Search over share of Hf replaced by Zr for a target volume per atom of HfN (rock salt)

At which share of Hf replaced by Zr does the volume per atom of HfN (rock salt) reach 11.48 Å³, within 0.03 Å³? PBEsol calculations in VASP 6.6.1 answer this. The entries for this crystal cover 0, 33.3, 66.7 and 100 % and no other settings.

The search begins at 66.7 % with a result of 11.65 Å³. The value lies above the target, and a probe at 33.3 % follows to find the direction. It returns 11.48 Å³. With this run the target of 11.48 Å³ is reached within the tolerance, after two runs in all.